**Exercise: searching crystals that contain caesium for a wanted band gap**

Exercise: which of 14 crystals that contain caesium has a band gap of 4.044 eV, within 0.300 eV? The band gap is calculated with PBE0@PBE in GPAW, one candidate at a time. All structures were first relaxed. This was done with PBEsol. Each candidate comes with a known mean atomic mass, shown in the table.

| candidate | structure | mean atomic mass (u) |
|---|---|---|
| CsRb3Pd2C4 | Cm | 65 |
| Cs2SnBr6 | Fm-3m | 96 |
| Cs2Pt3S4 | Fmmm | 109 |
| CsClO3 | Pnma | 43 |
| CsClO4 | P4_2/nmc | 39 |
| Cs2YAgCl6 | Fm-3m | 68 |
| CsHSO4 | P2_1/c | 33 |
| CsKY2Cd2N4 | I-42m | 63 |
| Cs3NbO8 | I-42m | 52 |
| Cs2SnPbI6 | P4/m | 135 |
| CsPbBr3 | I4/mcm | 116 |
| CsKCl2 | Cmcm | 61 |
| CsCdCl3 | cubic perovskite | 70 |
| Cs2SI3Br3 | R3m | 102 |

To choose, we look at earlier results for crystals that contain caesium. There, a smaller band gap mostly goes with a higher mean atomic mass.

Start with Cs2Pt3S4. Its band gap is 3.412 eV. We are too low. A crystal with a lower mean atomic mass should help. Cs2SI3Br3 has 102 u and gives 2.387 eV. For Cs2SI3Br3 the value moved the wrong way. The rule of thumb fails here. The mean atomic mass alone does not decide the result. We continue. We are too low. A crystal with a lower mean atomic mass should help. CsCdCl3 has 70 u and gives 3.886 eV. Done. CsCdCl3 gives 3.886 eV, which meets the target of 4.044 eV.